## Worked example: the share of Ba replaced by Pb at which BaZnO2 (P3_121) reaches a given lattice parameter c

Worked exercise: using PBEsol in SIESTA, determine the share of Ba replaced by Pb for which the lattice parameter c of BaZnO2 (P3_121) equals 6.6446 Å to within 0.0040 Å. Only the settings 0, 33.3, 66.7 and 100 % can be computed. Intermediate values are not available.

The first run, at 66.7 %, gives 6.6333 Å. We are below the target, but with only one point we cannot say which way to move. A run at 33.3 % gives 6.6423 Å. This meets the target of 6.6446 Å within the tolerance, and the search ends after two runs.